### Screening crystals that contain niobium for a specified density

Among 14 crystals that contain niobium, one with a density of 8.188 g/cm³, within 0.200 g/cm³, was to be found. Candidates were calculated one at a time with PBEsol in Quantum ESPRESSO.

The following table lists the mean atomic mass of each candidate, as already known:

| candidate | structure | mean atomic mass (u) |
|---|---|---|
| HfNbO4 | Pc | 55.9 |
| NbSnC2 | P-4m2 | 58.9 |
| Nb2SiC | R-3m | 56.5 |
| TaNb4As5 | C2/m | 92.7 |
| NbSiAs | P4/nmm | 65.3 |
| ZrTi2NbGe4 | P2/m | 71.3 |
| NbAl2 | Fddd | 49.0 |
| BaSrTiNbO6 | P4mm | 46.2 |
| Nb2N | CdI2 type | 66.6 |
| Li2NbVO6 | R3 | 25.4 |
| Nb2MoO6 | P4_2/mnm | 42.0 |
| Ba2NbSnO6 | P4/mmm | 58.2 |
| Sr2NbInO6 | P4/mmm | 47.9 |
| Nb2Mo | I4/mmm | 93.9 |

For crystals that contain niobium, a higher mean atomic mass has been found in earlier results to go mostly with a higher density. The choice was guided by this. The search was started with Nb2MoO6, which gave 6.127 g/cm³. Too low a result was obtained, and the next candidate, Nb2N, was picked for its higher mean atomic mass of 66.6 u. Its result is 8.227 g/cm³. This lies within the tolerance, and the search was stopped after two runs, with this crystal as the result.